We search among 10 films with (010) faces that contain arsenic for one with an ionisation energy of 5.108 eV within 0.030 eV, computing one candidate after the other with PBEsol in GPAW. The calculations start from structures already relaxed with PBE. For each candidate, the table gives the band gap known from earlier calculations.

| candidate | crystal structure | film | band gap (eV) |
|---|---|---|---|
| AlIn2As3(010) | Cc | 12.8 Å | 0.864 |
| Ga2InAs3(010) | Imm2 | 18.7 Å | 0.455 |
| Al2GaAsP2(010) | Imm2 | 17.8 Å | 0.927 |
| Al2AsP(010) | Cm | 11.9 Å | 1.056 |
| AlGaInAs3(010) | Cm | 8.3 Å | 1.205 |
| GaIn2SbAs2(010) | Imm2 | 19.6 Å | 0.201 |
| GaIn2Sb2As(010) | Cm | 9.0 Å | 0.853 |
| Al2Ga2AsN3(010) | Cm | 5.1 Å | 1.124 |
| AlGa2As2P(010) | Imm2 | 8.0 Å | 1.063 |
| AlGa3AsP3(010) | Cm | 7.9 Å | 1.252 |

For films with (010) faces that contain arsenic, earlier results link a larger band gap mostly to a higher ionisation energy. We pick candidates with this in mind. A first calculation for Ga2InAs3(010) yields 4.799 eV. Too low, so we turn to a larger band gap and pick GaIn2Sb2As(010) (0.853 eV). The result is 4.642 eV. GaIn2Sb2As(010) goes against the rule of thumb and moves away from the target. The band gap alone does not decide, and we go on. Since the value is too low, we choose AlGaInAs3(010), with a larger band gap of 1.205 eV, and obtain 5.128 eV. With this the target 5.108 eV is reached, and this crystal is our answer. The search uses three runs.